Question: what biaxial strain in the (100) plane gives RbRu2Ge2 (Fddd) a strain normal to the plane of 1.4 %, within 0.3 %? Runs at several settings with PBE in GPAW 26.7.0 answer it. Only the following settings can be run: -2, -1, +1 and +2 %.

Starting at +2 %, the value comes out as −2.7 %. So far the result is too low. From physics we know that a crystal that is stretched in a plane usually gets thinner across it. Following that, the next run is at −1 %, which gives 1.4 %. This is within the tolerance, so the search stops here.